It is asked at which biaxial strain in the (10-10) plane the density of GaIn2AsP2 (P3m1) reaches 4.80 g/cm³, within 0.01 g/cm³. The question is answered by calculations with PET-OMAD-S in UPET 0.3.1. The settings open to calculation are restricted to 0, +1, +2 and +3 %.

A value of 4.86 g/cm³ results from the first run, at +1 %. The value obtained so far is too high. Since stretching a crystal usually lowers its density, the next run is made at +3 %, which gives 4.74 g/cm³. A straight line through the last two runs reaches the target at about +2.0 %. The nearest available setting is +2 %, which gives 4.80 g/cm³. This is within the tolerance, and the search ends.